## Searching among tantalum-doped crystals for a target change in volume per atom

Looking for a change in volume per atom of 1.429 % within 0.100 % among 13 tantalum-doped crystals, calculating one candidate at a time with r2SCAN in VASP 6.6.1. Earlier calculations give the distance to the site's neighbours for all candidates, collected in this table.

```
candidate,crystal structure,defect,mean distance to neighbours (Å)
VC,rock salt,"Ta-doped, cell of 32 atoms",2.1359
ZnO,wurtzite,"Ta-doped, cell of 36 atoms",1.8877
ZrNi2Si2,I4/mmm,"Ta-doped, cell of 25 atoms",2.9498
Au5Sn,R32,"Ta-doped, cell of 24 atoms",2.9253
PtWMo2,Amm2,"Ta-doped, cell of 32 atoms",2.8368
NbSiC2,P6_3mc,"Ta-doped, cell of 32 atoms",2.0747
Sc,fcc,"Ta-doped, cell of 27 atoms",3.1608
Zr5Ga2C3,R-3m,"Ta-doped, cell of 30 atoms",2.3220
BaSi2,CdI2 type,"Ta-doped, cell of 27 atoms",2.7692
SrTiO3,cubic perovskite,"Ta-doped, cell of 40 atoms",1.9697
Ir3RuO8,Cmmm,"Ta-doped, cell of 24 atoms",1.9805
TiNbC2,R-3m,"Ta-doped, cell of 28 atoms",2.2058
NbRu3,Cu3Au type,"Ta-doped, cell of 32 atoms",2.7384
```

Earlier work on tantalum-doped crystals suggests a rule of thumb: where the distance to the site's neighbours is larger, the change in volume per atom is mostly smaller. We follow it here.

We started with Ta-doped ZrNi2Si2. Its change in volume per atom comes out at -1.460 %. That falls short. Trying a smaller distance to the site's neighbours with Ta-doped TiNbC2 (2.2058 Å) gives 0.692 %. A straight line through the last two results puts the target at a distance to the site's neighbours of about 1.9510 Å. Of those left, Ta-doped SrTiO3 (1.9697 Å) is closest, and it gives 1.391 %. Ta-doped SrTiO3 meets the target with 1.391 %, after three runs.